To find the share of P replaced by Bi that brings the lattice parameter a of GaP (zinc blende) to 5.499 Å, within a tolerance of 0.005 Å, a sequence of HSE06 calculations was run with the unnamed code. In practice this question can only be addressed at 0, 3.7, 6.25 and 12.5 %, since these are the only settings at which runs are possible.

The first run, at 6.25 %, gives 5.515 Å. The result exceeds the target, but one run alone does not reveal which way to move, so a further calculation at 0 % follows and gives 5.465 Å. Linear estimation from the two most recent results places the target near 4.2 %. The closest setting on offer is 3.7 %, where the result is 5.496 Å. As this result falls within the tolerance around the target of 5.499 Å, the search stopped at this point.